Calculations with r2SCAN0 in VASP search 9 crystals of space group Cm for a band gap of 4.630 eV, within 0.100 eV, one candidate at a time. We take the geometries from an earlier relaxation with PBE. The known mean atomic mass of the candidates is collected in the following table.

| candidate | mean atomic mass (u) |
|---|---|
| Sc3InO6 | 34.57 |
| BaSrHfTiO6 | 54.73 |
| YAlGaN3 | 37.94 |
| Zn5Te3Se2 | 86.76 |
| ZnCdO2 | 52.45 |
| Cu2AgTeS3Cl | 61.77 |
| Al2In3As2P3 | 64.12 |
| Cd5Te3Se2 | 110.28 |
| Al2GaSb3 | 81.49 |

Among crystals of space group Cm, a higher mean atomic mass mostly goes with a smaller band gap, as earlier results show. The search uses this to pick candidates.

First in line is Cu2AgTeS3Cl, with a calculated band gap of 2.676 eV.

To raise the result, the next candidate is YAlGaN3, whose mean atomic mass of 37.94 u is lower. It gives 4.624 eV.

The search therefore ends with this crystal, after two runs.